The task is to find, among 9 crystals of space group P4/mmm, one with a minimum optical phonon frequency of 294.5 cm⁻¹ within 7.0 cm⁻¹. Candidates are calculated one by one with PBEsol in Quantum ESPRESSO 7.5.

Earlier calculations give the bulk modulus of each candidate:

```
candidate,bulk modulus (GPa)
Ti2CN,286.5
NbRh,244.7
TaW2Mo,286.4
NbGaCo2,218.6
NaLiCl2,29.6
GaAlN2,248.9
InPt5P,232.3
Ta2Cu,175.1
SnPbTe2,47.0
```

Earlier results for crystals of space group P4/mmm show that those with a higher bulk modulus mostly have a higher minimum optical phonon frequency. This guides the choice among the candidates. Starting with SnPbTe2, the result is 13.1 cm⁻¹. Too low, so the search moves to a higher bulk modulus. The choice is Ti2CN, with 286.5 GPa, which gives 297.7 cm⁻¹. This is the crystal that was looked for, and the search stops here.